Adjusting strain along [11-20] under uniaxial stress to reach a chosen uniaxial stress in LuYO3 (R3c)

Goal: a uniaxial stress of -2.715 GPa (within 0.300 GPa) for LuYO3 (R3c), to be reached by adjusting the strain along [11-20] under uniaxial stress. All runs used PBEsol in the unnamed code. Runs were possible only at -1.5, -0.75, +0.75 and +1.5 %.

A first calculation at +1.5 % gave 2.988 GPa. Result too high. Because more stretching needs more tensile stress, the search moved to -0.75 %, which returned -1.418 GPa. Fitting a straight line to the last two runs gave about -1.41 %. The closest setting on hand, -1.5 %, was run next and gave -2.774 GPa. The result lay within the tolerance, so the search stopped there.